The aim is to identify, among 8 crystals of 5 elements, one with a minimum direct gap of 0.776 eV within 0.100 eV. The candidates are calculated one after the other with RPBE in SIESTA.

Values of the mean nearest-neighbour distance are available from earlier calculations for all candidates and are summarised in the following table.

```
candidate            mean nearest-neighbour distance (Å)
LiLaZrHfO6 (I-4)                                   2.183
LiScZrHfO6 (I-4)                                   2.154
ZnCd3Sn2Se5S (P3m1)                                2.723
Mg2ZnCd3Se5S (P3m1)                                2.628
LiZrHfBiO6 (I-4)                                   2.180
ZnBe2Cd3Se5S (P3m1)                                2.452
BaSrZrHfO6 (P2/m)                                  2.257
LiYZrHfO6 (I-4)                                    2.168
```

In earlier results for crystals of 5 elements, the minimum direct gap mostly falls as the mean nearest-neighbour distance rises, a larger mean nearest-neighbour distance going with a smaller minimum direct gap. This trend guides the selection.

The search begins with Mg2ZnCd3Se5S, and its minimum direct gap is found to be 1.055 eV.

A crystal with a larger mean nearest-neighbour distance is needed because the last value is too high. The choice falls on ZnCd3Sn2Se5S (mean nearest-neighbour distance 2.723 Å), which gives 0.779 eV.

This crystal meets the target of 0.776 eV within the tolerance and is thus the one that was sought. The search required two runs.